Search over pressure for a target mean nearest-neighbour distance of TaVO5 (Cmmm)

Calculations with PBEsol in SIESTA are used to find the pressure at which the mean nearest-neighbour distance of TaVO5 (Cmmm) comes to 1.8123 Å, within 0.0010 Å. Calculations can be carried out only at the following settings: 0, 1.5, 3, 4.5 and 6 GPa.

A first run was made at 6 GPa, giving 1.8075 Å. The result so far is too low. Given that pressure usually brings the atoms closer together, the appropriate next setting is 3 GPa, and the value obtained with it is 1.8183 Å. The linear estimate based on the last two runs is about 4.7 GPa. Since 4.5 GPa is the nearest available setting, it was chosen, giving 1.8129 Å. This agrees with the target of 1.8123 Å within the tolerance. The search is therefore completed, after three runs.